Finding a crystal with a set transverse speed of sound among crystals of space group R3

I search 8 crystals of space group R3 for a transverse speed of sound of 3.75 km/s ± 0.08 km/s, calculating one candidate after another with PET-OMat-S in UPET 0.3.1.

I start from the mean nearest-neighbour distances of the candidates, which earlier calculations provide:

| candidate | mean nearest-neighbour distance (Å) |
|---|---|
| Al2GaInS6 | 2.428 |
| VCuGe2O6 | 1.923 |
| Mg2ZrHfS6 | 2.530 |
| AlGa5N6 | 1.939 |
| MnZnSn2O6 | 2.074 |
| B6PN5 | 1.616 |
| Li2HfWO6 | 1.972 |
| Ru4Ge3Pb | 2.517 |

Within crystals of space group R3, earlier results link a larger mean nearest-neighbour distance to a lower transverse speed of sound in most cases. I let this steer the search. The first candidate is MnZnSn2O6, and its transverse speed of sound comes out as 2.68 km/s. Too low. I pick VCuGe2O6, with a smaller mean nearest-neighbour distance of 1.923 Å, and get 3.55 km/s. Since the value falls short, I move to a smaller mean nearest-neighbour distance and choose B6PN5 (1.616 Å). The result is 9.41 km/s. The search closes without a hit. Aiming at 3.75 km/s, I expected the wanted mean nearest-neighbour distance to fall between 1.616 Å and 1.923 Å, following the results so far and the search rule. No candidate left untried falls in that range. My closest result was 3.55 km/s, for VCuGe2O6.